This search goes through 9 films with (100) faces for an ionisation energy of 4.51 eV, within 0.10 eV. r2SCAN calculations in GPAW 26.7.0 treat one candidate at a time.

Known values of the band gap, from earlier calculations:

| candidate | crystal structure | film | band gap (eV) |
|---|---|---|---|
| HfGeO4(100) | Cmmm | 12.9 Å | 1.72 |
| BaCdSbF(100) | P4/nmm | 4.6 Å | 0.96 |
| InHO2(100) | Pmn2_1 | 10.0 Å | 2.18 |
| Pb2SeS(100) | P4/nmm | 8.6 Å | 1.41 |
| Si3Sn(100) | P2/m | 11.4 Å, H-capped | 0.72 |
| YClO(100) | P4/nmm | 7.7 Å | 5.21 |
| Zn2CdS3(100) | Cmc2_1 | 11.9 Å | 2.70 |
| LiC(100) | Immm | 10.9 Å | 3.71 |
| Sc3InN4(100) | I4/mmm | 4.5 Å | 1.66 |

Earlier results for films with (100) faces show that those with a larger band gap mostly have a higher ionisation energy. This guides the choice of candidate.

Zn2CdS3(100) comes first. Its ionisation energy is 6.53 eV.

That is too high, so the next candidate has a smaller band gap: Si3Sn(100), at 0.72 eV. It gives 4.57 eV.

That matches 4.51 eV within the tolerance. The search stops after two runs.